Which of 10 crystals that contain cobalt has a maximum zone-centre phonon frequency without LO shift of 349 cm⁻¹, within 10 cm⁻¹? The candidates are calculated one by one with MACE-MPA-0 in MACE.

The following table gives the mean atomic mass of every candidate, which is known in advance.

```
candidate      structure  mean atomic mass (u)
Co5Pt3SiGe3         P3m1                 93.82
MnCo2Ni2CuPt2     P4/mmm                 92.99
Co3Ni2Si10          R-3m                 38.34
CoNiOsSi6           P3m1                 52.93
Al8CoCu3            C222                 38.79
Co3Ru               Cmmm                 69.47
CoNiB               Ima2                 42.81
Co2Rh          CdI2 type                 73.59
CoCuPt2             Pmmm                128.16
MgTi4CoO8          F-43m                 28.76
```

The choice is guided by earlier results for crystals that contain cobalt, in which those with a higher mean atomic mass mostly have a lower maximum zone-centre phonon frequency without LO shift.

The search begins with MgTi4CoO8, which gives 583 cm⁻¹. With the value too high, MnCo2Ni2CuPt2 is chosen next for its higher mean atomic mass of 92.99 u. Its result is 242 cm⁻¹. A straight line through the last two results puts the target at a mean atomic mass of about 72.84 u. Of those left, Co2Rh comes nearest (73.59 u), and it gives 247 cm⁻¹. The result lies below the target. Moving to a lower mean atomic mass, the next candidate is CoNiB, at 42.81 u, and it gives 487 cm⁻¹. A straight line through the last two results puts the target at a mean atomic mass of about 60.51 u. CoNiOsSi6 comes nearest among those left, at 52.93 u. It gives 352 cm⁻¹. This crystal is the one looked for, and no further candidates need to be examined.